This search targets a mean nearest-neighbour distance of 2.2434 Å, within 0.0200 Å, among 13 crystals that contain oxygen. Each candidate is calculated separately with RPBE in SIESTA 5.4.2. The table lists each candidate with its known mean atomic mass.

| candidate | mean atomic mass (u) |
|---|---|
| HfTiV2O8 (P2) | 38 |
| SiO2 (C222_1) | 20 |
| KNaNbSbO6 (F-43m) | 37 |
| CaSnO3 (cubic perovskite) | 41 |
| SrCu2O3 (Cmmm) | 44 |
| CuSeO4 (Cmcm) | 34 |
| NbCrO4 (Cmmm) | 35 |
| La3Sn2N3O4 (Immm) | 63 |
| Ba2ZrSnO6 (Fm-3m) | 58 |
| AlGaIn2O6 (R3) | 42 |
| ZrSiO4 (P321) | 31 |
| SnO2 (P6_222) | 50 |
| LaAlO3 (cubic perovskite) | 43 |

Earlier results for crystals that contain oxygen show that a higher mean atomic mass mostly goes with a larger mean nearest-neighbour distance, which guides the choice of candidates.

Starting with KNaNbSbO6, we obtain a mean nearest-neighbour distance of 2.1786 Å. Since the value lies below the target, we choose CaSnO3, a crystal with a higher mean atomic mass (41 u). It returns 2.2334 Å. The target is reached by CaSnO3 at 2.2334 Å, after two runs.